# Finding the shear strain between [001] and [100] that gives Al2GaAsP2 (Imm2) the wanted mean nearest-neighbour distance

The question here is which shear strain between [001] and [100] gives Al2GaAsP2 (Imm2) a mean nearest-neighbour distance of 2.3757 Å, within 0.0004 Å, and we settled it with PBEsol calculations in VASP 6.6.1. The available runs are restricted to 0, +1.5, +3 and +4.5 %, and intermediate settings were not computed.

We started at +4.5 %, which gives 2.3678 Å. With the first run at an extreme setting giving too low a value, there was only one way to go, and +1.5 % was run next, giving 2.3756 Å. This lies within the tolerance around the target of 2.3757 Å, so the search ends after two runs.